Picking a crystal by its minimum direct gap from among crystals that contain phosphorus

Which of 11 crystals that contain phosphorus has a minimum direct gap of 6.517 eV, within 0.200 eV? I calculated the minimum direct gap with LAK in VASP 6.6.1, one candidate at a time. The structures themselves come from an earlier relaxation with r2SCAN.

The mean atomic mass is already known for all candidates, as listed here:

| candidate | structure | mean atomic mass (u) |
|---|---|---|
| RhPSe | P2_13 | 70.95 |
| AlGa3InP5 | R3m | 50.58 |
| AlPO4 | C222_1 | 20.33 |
| Ga5SbAsP3 | R3m | 63.82 |
| Al7GaP8 | Pm | 31.65 |
| SnSbPS6 | R3 | 51.53 |
| AlGa2BP4 | Cm | 37.64 |
| Al2PN | R3m | 24.74 |
| Ga2In2AsP3 | R3m | 67.12 |
| AlPO4 | P3_121 | 20.33 |
| Ba2TlPCl2 | P-6m2 | 96.82 |

Earlier results for crystals that contain phosphorus show that those with a higher mean atomic mass mostly have a smaller minimum direct gap, and I used this to guide my choice. The first candidate is SnSbPS6, and its minimum direct gap comes out as 0.955 eV. Since the value is too low, I chose AlPO4 (P3_121), with a mean atomic mass of 20.33 u, which is lower. The result is 6.461 eV. This is the crystal I was looking for, and the search ends after two runs.